### Finding the share of Nb replaced by Hf that gives NbMoN2 (P-6m2) the wanted lattice parameter c

The goal is a lattice parameter c of 5.744 Å for NbMoN2 (P-6m2), within 0.003 Å. We change the share of Nb replaced by Hf and calculate the lattice parameter c with PET-OMat-S, using UPET. The available settings are 0, 33.3, 66.7 and 100 %. No other values can be used.

The search starts at 100 %, with a result of 5.809 Å.

The first setting was at the edge of the range. Its result is too high. The remaining settings all lie on one side of it. Next comes 66.7 %, which gives 5.790 Å.

The step helped, but not enough. The next run is further on, at 33.3 %. It gives 5.762 Å.

A linear estimate from the last two runs gives about 12 %. The nearest setting available is 0 %. There we get 5.743 Å.

This lies within the tolerance. The search took four runs.